For CoSi2 (fluorite), the Fermi velocity is to be brought to 7.482 ×10⁵ m/s within 0.020 ×10⁵ m/s by choosing the shear strain between [110] and [001]. Runs use r2SCAN in VASP. The available settings are 0, +2.25, +4.5 and +6.75 %, and no others.

The first run, at 0 %, gives 7.873 ×10⁵ m/s. The first run used the setting at one end of the range, and its value was too high. Only settings on one side remain, so +2.25 % is next. It gives 7.747 ×10⁵ m/s. Drawing a straight line through the last two results puts the target near +7.0 %. At +6.75 %, the nearest available, the value is 7.473 ×10⁵ m/s. That meets the target of 7.482 ×10⁵ m/s within the tolerance, so no further runs are needed.